Which of 12 crystals with the half-Heusler structure has a shear modulus of 81.16 GPa, within 3.00 GPa? The shear modulus is calculated for one candidate at a time with r2SCAN in VASP.

The table lists the mean nearest-neighbour distance of every candidate, taken from earlier calculations.

```
candidate,mean nearest-neighbour distance (Å)
TiNiSn,2.56
YPdBi,2.90
YPdSb,2.85
ScNiSb,2.63
LuNiBi,2.75
ScPdSb,2.75
HfNiSn,2.63
ZrCoAs,2.51
ZrNiSn,2.65
KNaSe,3.16
YCdPd,2.87
NbCoGe,2.45
```

The choice follows a trend seen in earlier results for crystals with the half-Heusler structure: where the mean nearest-neighbour distance is larger, the shear modulus is mostly lower.

For KNaSe, the first candidate, the shear modulus comes out as 7.61 GPa. This is too low, so the next candidate has a smaller mean nearest-neighbour distance: ZrNiSn, with 2.65 Å. It gives 80.69 GPa. This is the crystal sought, and the search ends.